At which share of Ag replaced by Na does the lattice parameter b of AlAg2BS4 (I-4) reach 8.176 Å, within 0.080 Å? Calculations with PBEsol in VASP 6.6.1 are used to answer this question. Within this study, a crystal can be computed at 0, 25, 50, 75 and 100 % only.

The search begins at 75 %, where the result is 8.350 Å.

Because the value is above the target and its trend is not yet known, the next run is placed at 100 %. It gives 8.155 Å. This meets the target within the tolerance, and two runs were needed in all.